Which of 14 crystals of four elements has a mean nearest-neighbour distance of 2.64 Å, within 0.03 Å? The mean nearest-neighbour distance is calculated with PBEsol in GPAW, one candidate at a time.

We already know the mean atomic mass of all candidates. Here it is:

| candidate | structure | mean atomic mass (u) |
|---|---|---|
| Na2CdSnS4 | I-42m | 51 |
| Mg2InAgS4 | I-42m | 50 |
| AlIn3SbP3 | R3m | 73 |
| NaMoSO | R3m | 42 |
| ZrHf2TiO8 | I-42m | 52 |
| ZrFe6SiGe5 | P-6m2 | 63 |
| Sr2HfSnO6 | P4/mcc | 57 |
| Ba2NiPtSe6 | P-3m1 | 100 |
| SrZn2SbP | P3m1 | 74 |
| AlCuBrN | R3m | 46 |
| HfTiMo2Si8 | P2 | 54 |
| SrSbNO2 | I4/mcm | 51 |
| SiGeSn2O8 | P3 | 39 |
| BaHf2W2S6 | P4/mmm | 96 |

For crystals of four elements, the mean atomic mass and the mean nearest-neighbour distance tend to rise together. Earlier results show that a higher mean atomic mass mostly means a larger mean nearest-neighbour distance. The search follows that hint.

1. Starting with ZrFe6SiGe5, we get 2.46 Å.
2. That is too low, so the next candidate should have a higher mean atomic mass. The choice is AlIn3SbP3, whose mean atomic mass is 73 u. It gives 2.49 Å.
3. The result falls short. We turn to a crystal with a higher mean atomic mass: SrZn2SbP, at 74 u. Its result is 2.63 Å.

The result falls within the tolerance. This is the crystal the search set out to find.